**Which of the single layers that contain sulfur meets the electron affinity requirement**

We search 14 single layers that contain sulfur for an electron affinity of 3.416 eV within 0.070 eV, running PBE in VASP 6.6.1 on one candidate after another.

The table below lists the band gap of each candidate from earlier calculations.

\begin{tabular}{lr}
\hline
candidate & band gap (eV) \\
\hline
ZrHfSeS5 & 1.0 \\
Y2Te2S & 0.7 \\
Sc2Bi2Te2SeS3 & 0.8 \\
Ga3Te2S & 1.7 \\
Bi3Sb3Se8S & 0.6 \\
Ga2In4Se3S3 & 1.5 \\
Zr2Hf2TeSe3S4 & 0.4 \\
MgAu2SiS4 & 2.0 \\
Hf2TiSe2S4 & 0.4 \\
GeS2 & 1.4 \\
Ge2Sb2S5 & 0.7 \\
Al2Ge2S5 & 0.1 \\
Ga2S3 & 0.6 \\
CuInS2 & 1.1 \\
\hline
\end{tabular}

Earlier results for single layers that contain sulfur show that a larger band gap mostly goes with a smaller electron affinity. This guides the choice of the next candidate.

The first calculation, for GeS2, returns an electron affinity of 4.279 eV. That is too high, so the next candidate has a larger band gap: MgAu2SiS4, at 2.0 eV. It gives 3.436 eV. This crystal fits the target of 3.416 eV, and the search stops here.